Strain along [0001] under uniaxial stress required for a target volume per atom in Cd8Te5S3 (P3m1)

At which strain along [0001] under uniaxial stress does the volume per atom of Cd8Te5S3 (P3m1) come to 30.739 Å³, within 0.020 Å³? Calculations with PBEsol in VASP are used to answer this. The available settings are limited to -1, 0, +1 and +2 %.

The search begins at 0 %, which gives 30.509 Å³. So far the result is too low. It is known that stretching a crystal usually gives it more volume. This points to +1 % as the next setting, and it gives 30.622 Å³.

From a straight line through the two latest points, the target lies at about +2.0 %. At +2 %, the nearest setting, the result is 30.735 Å³. The value falls inside the tolerance, which ends the search.